Which of 13 crystals of three elements has an effective electron mass of 0.305 mₑ, within 0.020 mₑ? The effective electron mass is calculated with r2SCAN+D3(BJ) in VASP 6.6.1, one candidate at a time.

Earlier calculations give the following values of band gap for the candidates:

```
candidate         band gap (eV)
In2SeS (Pnma)               1.1
B2PN (P-6m2)                0.6
GeSeS (P2_1/c)              1.9
In2SeS (P-3m1)              1.1
WTeSe (P6_3mc)              0.9
LiAg3Br4 (Pm-3m)            1.4
As2Te2Se (R-3m)             0.6
WSeS (Pm)                   1.0
AlB7As8 (Fmm2)              0.7
ScBN2 (R3)                  1.0
MgSnO3 (P4mm)               2.0
PtSnS4 (P2/m)               1.2
TeH8C13 (P2/c)              2.3
```

Earlier results for crystals of three elements show that a larger band gap mostly goes with a larger effective electron mass. This guides the choice among the candidates.

Starting with ScBN2 gives 0.455 mₑ. Too high, hence a smaller band gap. AlB7As8, at 0.7 eV, gives 0.303 mₑ. This crystal meets the target 0.305 mₑ within the tolerance and ends the search after two runs.